Out of 11 crystals of space group R-3m that contain copper, which one has a Debye temperature of 343.8 K (within 10.0 K)? To find out, we calculated the Debye temperature for the candidates one after the other, using PET-MAD-S 1.6 in UPET.

For every candidate the mean atomic mass is already known, and we list it here.

| candidate | mean atomic mass (u) |
|---|---|
| CuAuSn | 126 |
| InCuSn | 99 |
| InCuTe2 | 108 |
| Y4Zn2CuIr | 93 |
| InCuO2 | 53 |
| Zn2Cu3 | 64 |
| Sc4Zn2CuIr | 71 |
| GaCuO2 | 41 |
| CuScO2 | 35 |
| ZnCu6 | 64 |
| CuAgSn | 97 |

Among crystals of space group R-3m that contain copper, earlier results show that a lower Debye temperature is mostly found where the mean atomic mass is higher. This guided our choice.

The first candidate is CuAgSn, and its Debye temperature comes out as 203.3 K. This is too low, so next we tried a crystal with a lower mean atomic mass: Zn2Cu3, whose mean atomic mass is 64 u. It gives 235.9 K. This is lower than we want, so we went to CuScO2, whose mean atomic mass of 35 u is lower. We get 479.9 K. From a straight line through the last two results, the target lies at a mean atomic mass of about 51 u. The nearest candidate left is InCuO2, with 53 u, giving 335.6 K. That is close enough, so this is the one.